Finding a target minimum direct gap among crystals that contain arsenic

The aim was to find which of 11 crystals that contain arsenic had a minimum direct gap of 2.63 eV, within 0.09 eV. The minimum direct gap was calculated for one candidate at a time with PBEsol in the unnamed plane-wave code. Before the search, the volume per atom of each candidate was already known from earlier calculations:

| candidate | structure | volume per atom (Å³) |
|---|---|---|
| BAs | P4_2/mnm | 14.3 |
| GaAs | Pm-3n | 28.4 |
| GaAs | zinc blende | 22.6 |
| AlAs | wurtzite | 22.8 |
| PtAs2 | Pa-3 | 17.8 |
| BAs | zinc blende | 13.6 |
| BAs | wurtzite | 13.5 |
| B6As | R-3m | 9.2 |
| AlAs | zinc blende | 22.8 |
| FeAs2 | Pnnm | 14.7 |
| BAs | P6_422 | 12.6 |

Earlier results for crystals that contain arsenic showed that those with a larger volume per atom mostly had a smaller minimum direct gap. This guided the choice of candidates.

1. First, FeAs2 was calculated, giving 0.52 eV.
2. Being too low, this pointed to a crystal with a smaller volume per atom. The choice was B6As, with 9.2 Å³, and it gave 2.65 eV.

This was the crystal that had been looked for, and the search ended after two runs.